Which of 9 crystals of four elements has a formation energy of -0.310 eV/atom, within 0.070 eV/atom? Candidates are calculated one at a time with LDA in SIESTA 5.4.2. From earlier calculations, the candidates have the following values of mean nearest-neighbour distance:

```
candidate	structure	mean nearest-neighbour distance (Å)
ZnSnAsP	R3m	2.441
Al2GaSb2As	P3m1	2.546
AlGaIn4As6	Cm	2.542
ZnGa4CdO8	F-43m	1.988
MgZrNi2Sb2	R3m	2.561
InAgAuPd3	P3m1	2.708
AuW2SbO8	P2	1.886
Ca2MgPN	P4/mmm	2.375
Ga4In4Se5S3	Pm	2.467
```

The choice is guided by earlier results for crystals of four elements: a larger mean nearest-neighbour distance there mostly comes with a higher formation energy. First, Al2GaSb2As is calculated. Its formation energy is -0.218 eV/atom. This is too high, so the next candidate has a smaller mean nearest-neighbour distance: AlGaIn4As6, with 2.542 Å. It gives -0.276 eV/atom. This is the crystal being looked for. The search ends after two runs.